### Finding the right biaxial strain in the (100) plane for a target minimum direct gap in Si10GeSn (Cm)

For Si10GeSn (Cm), I searched for the biaxial strain in the (100) plane that sets its minimum direct gap to 1.122 eV, within 0.010 eV, using GLLB-SC in GPAW 26.7.0. All structures were first relaxed with r2SCAN, and the calculations start from those. The settings available to me were limited to -3, -2, -1 and 0 %.

I began with 0 %, which gives 1.222 eV. At the edge of the available range, the first setting gives a value above the target. The search is thus restricted to one side. Setting -2 % is tried next and yields 1.117 eV.

That is close enough to the target of 1.122 eV, so the search ends after two runs. Interpolated between the runs, the point of exactly 1.122 eV comes at about -1.90 %.